## Adjusting pressure to reach a target lattice parameter c in Co4Si3Ge (R3)

The task is to find the pressure that brings the lattice parameter c of Co4Si3Ge (R3) to 7.7718 Å within 0.0040 Å. To this end, calculations were performed with PBE in VASP 6.6.1. Only the settings 0, 2.5, 5 and 7.5 GPa are open to calculation in the present work.

The initial run was made at 0 GPa and produced 7.8029 Å.

It is established that pressure usually shortens the lattice parameters. Given that the value so far is too high, the next setting to examine is 2.5 GPa, and its result is 7.7719 Å. The tolerance is met, and the search is accordingly closed.